The target is a maximum zone-centre phonon frequency without LO shift of 562.2 cm⁻¹, within 10.0 cm⁻¹, among 10 crystals of space group I-4m2. Each candidate is calculated in turn with PET-OMat-S, using UPET.

Each candidate's bulk modulus, taken from earlier calculations, is shown in the following table.

| candidate | bulk modulus (GPa) |
|---|---|
| Hg5TeS4 | 45.1 |
| HfNiRuSi2 | 186.4 |
| Mn3SeS2 | 51.4 |
| Al5As3P2 | 72.7 |
| HfPtRuSi2 | 197.4 |
| ZrNiRuSi2 | 174.3 |
| GaCu4AsO8 | 81.2 |
| Li2CoCuO4 | 114.2 |
| YScIn2N4 | 160.3 |
| TiNiRuSi2 | 175.0 |

In earlier results for crystals of space group I-4m2, crystals whose bulk modulus is higher mostly had a higher maximum zone-centre phonon frequency without LO shift. The search follows this rule within the family.

1. The first candidate is HfNiRuSi2, with a maximum zone-centre phonon frequency without LO shift of 515.5 cm⁻¹.
2. With the result too low, HfPtRuSi2 is chosen for its higher bulk modulus of 197.4 GPa. It returns 558.0 cm⁻¹.

With this result, the crystal sought has been found, and the search stops after two runs.